The ionisation energy of films that contain silicon and a search for a target value

Which of 12 films that contain silicon has an ionisation energy of 5.3 eV, within 0.1 eV? Calculations in CP2K with PBE answer this, one candidate after another. The structures used here were not relaxed with the same method. Their relaxation had been done with PBEsol.

The band gap of every candidate is known from earlier calculations. It is shown below.

```
candidate         crystal structure                               film  band gap (eV)
SiGeSn(100)                    Ima2                    6.2 Å, H-capped          1.241
Sc2Si2O7(110)                  C2/m                             10.2 Å          4.185
Si4GeC(100)                    Imm2                              3.6 Å          0.318
Sr2Ca2SiGe(100)              Pmn2_1                              9.8 Å          0.255
SiGe3(11-20)                   P3m1                    7.9 Å, H-capped          1.464
Si4Br(111)                        –  13 Å, H-capped, Br at the surface          0.906
ZrSiO4(001)                  I4_1/a                             13.1 Å          4.084
HfSiO4(010)                    Cmmm                             16.3 Å          1.408
SnSiO4(100)                  Pmn2_1                              5.9 Å          1.362
Si2Ge2F(010)                      –   13 Å, H-capped, F at the surface          0.373
Si15Sb2N18(0001)                  –             7 Å, Sb at the surface          1.551
Si3Ge2Sn(010)                  Imm2                    4.0 Å, H-capped          1.506
```

Earlier results for films that contain silicon help here. In them, band gap and ionisation energy mostly increase together. The choice of candidate follows from this. The first crystal tried is ZrSiO4(001). The result is 7.5 eV. This result is too high. A crystal with a smaller band gap is tried next. That is Si15Sb2N18(0001), with a band gap of 1.551 eV. It gives 5.3 eV. This value is close enough to 5.3 eV. The search is complete after two runs.